At what thickness of a film with (001) faces does the electron affinity of SiN2 (Pa-3) reach 1.19 eV, within 0.02 eV? Calculations with TASK in VASP answer this. The geometry was not relaxed here. That step used HSE06 beforehand. Only a limited set of settings is available. It consists of 4.4, 6.7, 8.9 and 11.1 Å.

We start at 4.4 Å. The result is 1.33 eV. The first run used the setting at one end of the range. Its result was too high. Only settings on one side remain, so 8.9 Å comes next. It gives 1.04 eV.

The target lies between the results at 4.4 Å and 8.9 Å. So 6.7 Å, between the two, comes next. It gives 1.19 eV. This is within the tolerance. The search ends.